The mean nearest-neighbour distance of crystals that contain indium: a search for a wanted value

Here we search 9 crystals that contain indium for a mean nearest-neighbour distance of 2.2714 Å, allowing 0.0200 Å. The calculations use PBE in Quantum ESPRESSO 7.5 and treat one candidate at a time.

The table below lists the mean atomic mass of each candidate, which is already known.

```json
[
  {"candidate": "InAuSe2 (P3m1)", "mean atomic mass (u)": 117.4},
  {"candidate": "Al2GaInP4 (Cm)", "mean atomic mass (u)": 45.3},
  {"candidate": "Y2Sc4AlInN8 (P-1)", "mean atomic mass (u)": 38.2},
  {"candidate": "CuInS2 (P3m1)", "mean atomic mass (u)": 60.6},
  {"candidate": "GaIn2AsP2 (P3m1)", "mean atomic mass (u)": 72.7},
  {"candidate": "In2SbAs (P3m1)", "mean atomic mass (u)": 106.6},
  {"candidate": "AlGa2InAs2N2 (Pm)", "mean atomic mass (u)": 57.4},
  {"candidate": "GaInBiP (R3m)", "mean atomic mass (u)": 106.1},
  {"candidate": "GaInSe2 (P4/mmm)", "mean atomic mass (u)": 85.6}
]
```

Among crystals that contain indium, a higher mean atomic mass has mostly gone together with a larger mean nearest-neighbour distance in earlier results. This helps us decide which candidate to try next.

1. The calculation for GaInSe2 comes first and gives 2.8623 Å.
2. Since the value is too high, the next candidate should have a lower mean atomic mass. We take Y2Sc4AlInN8, with 38.2 u, which gives 2.2311 Å.
3. A linear estimate gives a mean atomic mass of about 41.2 u. Among the remaining candidates, Al2GaInP4 comes closest at 45.3 u. It gives 2.3974 Å.

So the search ends without a match. Taking the results so far together with the rule that guided the search, the crystal we want should have a mean atomic mass between 38.2 u and 45.3 u, yet none of the candidates we have not tried falls in that range. The closest we came was Y2Sc4AlInN8, at 2.2311 Å.